We determine at what share of Sn replaced by Ge the volume per atom of SnSe (Pnma) comes to 23.64 Å³ within a tolerance of 0.20 Å³. The calculations are carried out with r2SCAN+rVV10 in VASP. Only the settings 0, 25, 62.5, 87.5 and 100 % are admissible in the runs, which means that the search proceeds over these values alone.

The search opens with a run at 0 %, which gives 27.28 Å³. The extreme setting used in the first run produced a value that was too high, which leaves only one side of the range open. The run with 62.5 % follows and gives 24.99 Å³.

A linear estimate based on the two latest runs puts the target near 99 %. Running at 100 %, the nearest available setting, we obtain 23.69 Å³. That is close enough to the target, so the search stops at this point, having taken three runs.